The aim is to find which of 10 sheets that contain tellurium has an electron affinity of 4.01 eV, within 0.02 eV. The electron affinity is calculated for one candidate at a time with PBE+D3 in VASP 6.6.1. All structures had previously been relaxed with PBE+D3(BJ). Earlier calculations provide the band gap of all candidates. They are collected in the table below.

| candidate | form | band gap (eV) |
|---|---|---|
| BiSb3Te4Se2 | single layer | 0.7 |
| GaTe | single layer | 1.5 |
| InTe | parallel, Te over In | 1.0 |
| BiSbTe2Se | 3 layers | 0.3 |
| Bi2Te2Se | parallel, Te over Se | 0.5 |
| Bi4Te3S3 | single layer | 0.5 |
| Sb2Te3 | 2 layers | 0.4 |
| BiSbTe3 | 2 layers | 0.5 |
| Bi2Te3 | 2 layers | 0.6 |
| Bi3SbTe6 | single layer | 0.9 |

The candidates are sheets that contain tellurium. For such sheets that contain tellurium, earlier results link a larger band gap with a smaller electron affinity in most cases. The choice relies on this link. The first calculation, for Bi4Te3S3, yields an electron affinity of 4.96 eV. The value exceeds the target, so the search moves to a larger band gap. GaTe, at 1.5 eV, gives 3.80 eV. To bring the value up, InTe is calculated next, with a smaller band gap of 1.0 eV. It yields 4.02 eV. The result matches the target of 4.01 eV within the tolerance, so this crystal is the one sought.